### Controlling the orbital moment of the most magnetic element of Mn2Al3Co (P4/mmm) by biaxial strain in the (001) plane

Calculations with PBEsol in VASP serve to find the biaxial strain in the (001) plane that brings the orbital moment of the most magnetic element of Mn2Al3Co (P4/mmm) to 0.0242 μB, to within 0.0008 μB. Calculations are available only at -3, -1.5, 0, +1.5 and +3 %, so the answer must be chosen from these settings.

A first calculation at 0 % yields 0.0294 μB. With the value above the target and no slope available from one run, a second run is made at +1.5 %, giving 0.0332 μB.

The last two points, joined by a straight line, meet the target at roughly -2.1 %. The closest available setting is -1.5 %, with a result of 0.0267 μB. A straight line through the last two runs reaches the target near -2.7 %. The nearest available setting, -3 %, gives 0.0241 μB. The result is within the tolerance, which ends the search after four runs.